The aim of this numerical experiment is to find the pressure at which the minimum direct gap of WSe2 (P6_3/mmc) reaches 1.606 eV, within 0.001 eV, using rev-vdW-DF2 calculations in VASP. Only the settings 0, 2, 4 and 6 GPa are admissible in the runs, which means that the search proceeds over these values alone.

Starting at 0 GPa, we obtain 1.516 eV. The extreme setting used in the first run produced a value that was too low, which leaves only one side of the range open. The run with 2 GPa follows and gives 1.560 eV. Drawing a straight line through the two most recent results, we estimate that the target is reached near 4.1 GPa. We therefore run at 4 GPa, the closest available setting, and obtain 1.606 eV. The search thus ends at 4 GPa, where the value of 1.606 eV agrees with the target within the tolerance. It took three runs.